The question is which of 10 crystals that contain silver has a bulk modulus equal to 38.58 GPa to within 5.00 GPa. Candidates are calculated one after another with PET-OMat-S, using UPET.

The formation energy of each candidate, known from earlier calculations, is listed below.

```
candidate     structure  formation energy (eV/atom)
InNi3AgBi          P3m1                      0.0956
Ta2Ag         CdI2 type                      0.3817
Tl2CuAgSn4P8         C2                      0.0143
TaAgIrMo           Pmm2                      0.0514
LiIn2AgS4           I-4                     -0.7033
Ag4Bi4Se7S          R3m                     -0.2482
CdAg2Au            P3m1                     -0.0495
LiIn2AgSe4          I-4                     -0.6568
Al5Ag              P2/m                     -0.0054
Al2NiCu2Ag3        Amm2                     -0.0804
```

Earlier results for crystals that contain silver show that those with a higher formation energy mostly have a higher bulk modulus. This guides the choice of candidates.

Candidate 1: Ag4Bi4Se7S. Calculated bulk modulus: 54.78 GPa. To lower the result, LiIn2AgSe4 is chosen, whose formation energy is lower (-0.6568 eV/atom). Its value is 35.65 GPa. The value lies within the tolerance around the target of 38.58 GPa, so this crystal is the one sought.